Calculations with EAM, run in LAMMPS, are used to find the strain along [100] under uniaxial stress that brings the volume per atom of CuAg (P4/mmm) to 14.671 Å³, allowing 0.008 Å³ either way. The calculations can only be run at a fixed set of settings, however: -2, -1, +1 and +2 %.

The first run, at -2 %, gives 14.546 Å³.

At this point the value is too low. It is well established that stretching a crystal usually gives it more volume, so +1 % is the sensible next step. It gives 14.672 Å³. The result is within the tolerance, so the search finishes after two runs.